Finding the share of In replaced by Al that gives GaIn2As3 (Imm2) the right volume per atom

Calculations with PBEsol in the unnamed plane-wave code are used to track down the share of In replaced by Al at which the volume per atom of GaIn2As3 (Imm2) comes to 24.4 Å³, allowing a margin of 0.2 Å³. Runs are available at 0, 25, 50, 75 and 100 % and at no other settings.

The first run, at 75 %, gives 23.6 Å³. Since the value is too low and the direction is not yet known, a second run is made at 100 %. It yields 22.8 Å³.

A linear estimate from the last two runs points to roughly 50 %, so the next run uses the nearest available setting, 50 %, and yields 24.4 Å³. The result sits close enough to the target to count as a hit, and the search finishes after three runs.